Our question: which of 11 crystals that contain phosphorus has a density of states near the Fermi level of 0.45 states/eV per atom, within 0.02 states/eV per atom? We calculate the density of states near the Fermi level for one candidate at a time, with PBE in GPAW.

Before we start, here is the volume per atom of each candidate, taken from earlier calculations.

| candidate | volume per atom (Å³) |
|---|---|
| TiVP2 (Imm2) | 14.48 |
| Hg2PBr (P3m1) | 27.32 |
| TaWMoP3 (P3m1) | 15.04 |
| Ta2Au2P3Cl3 (Amm2) | 19.69 |
| MnAuP (P-62m) | 16.56 |
| AlP (P6_3/mmc) | 19.93 |
| LiCu2P2 (I4/mmm) | 14.62 |
| Li2HfCoP2 (P-4m2) | 16.38 |
| LaPd2P2 (I4/mmm) | 17.88 |
| LaRu2P2 (I4/mmm) | 17.84 |
| ZrCoP (P-62m) | 14.05 |

For crystals that contain phosphorus, past results show a trend. When the volume per atom is larger, the density of states near the Fermi level is mostly lower. We let this guide the search. The first candidate is LaPd2P2. Its density of states near the Fermi level comes out at 0.31 states/eV per atom. Since the value is too low, a crystal with a smaller volume per atom is chosen next. This is Li2HfCoP2, with 16.38 Å³, and it gives 0.33 states/eV per atom. With the result below the target, the search moved to TiVP2, whose volume per atom is smaller at 14.48 Å³, and obtained 0.91 states/eV per atom. Since the value exceeds the target, the next candidate should have a larger volume per atom. This is TaWMoP3, at 15.04 Å³, which yields 0.46 states/eV per atom. That is our crystal. In total we made four runs.